This search goes through 12 crystals of three elements to find a band gap of 6.104 eV, within 0.100 eV. One candidate is calculated at a time, using PBE in SIESTA 5.4.2.

For each candidate, the formation energy is already known from previous calculations. The table lists these values.

```
candidate  structure  formation energy (eV/atom)
YAl3N4            Cm                       -1.39
Mn3Co3C8        R-3m                        1.04
Fe4Ni3Pt      P4/mmm                       -0.12
Al3SbP2         P3m1                       -0.42
TaAlO4        I4_1md                       -3.00
CdSnS2          R-3m                       -0.51
CaMgF4        P4/mmm                       -3.77
SbAsO5          C2/c                       -0.92
HfSi4C5          R3m                       -0.13
NaVS2          P-3m1                       -1.11
Y4Bi3Sb        Pm-3m                       -1.00
Cd2Sb2O7       Fd-3m                       -1.19
```

For crystals of three elements, earlier results show that the band gap is mostly smaller where the formation energy is higher. This helps in choosing which candidate to try.

For a start, Fe4Ni3Pt is taken. Its band gap is 0.000 eV.

The result is below the target. A crystal with a lower formation energy is next, CaMgF4 at -3.77 eV/atom, and it gives 6.087 eV.

That matches the target of 6.104 eV, so this is the crystal sought. The search stops here.